In this search, the setting that changes is the pressure, and the goal is a density of 4.28 g/cm³ for Al2GaSbAs2 (I-4m2), within 0.03 g/cm³. All runs use SevenNet-l3i5 in SevenNet. Only the following settings can be computed: 0, 2, 4 and 6 GPa.

A first calculation at 4 GPa yields 4.46 g/cm³. It is known that pressure raises the density. Because the result obtained so far is too high, the next run uses 2 GPa, and it yields 4.33 g/cm³.

The last step went the right way but not far enough, so the next run is at 0 GPa, further on. It gives 4.20 g/cm³. The search ends without a match. Between 0 GPa and 2 GPa, which sit next to each other among the available settings, the result passes through 4.28 g/cm³, but neither run lands close enough. Of the two, 2 GPa comes nearest, at 4.33 g/cm³. Interpolating in a straight line suggests the target would be reached at about 1.2 GPa.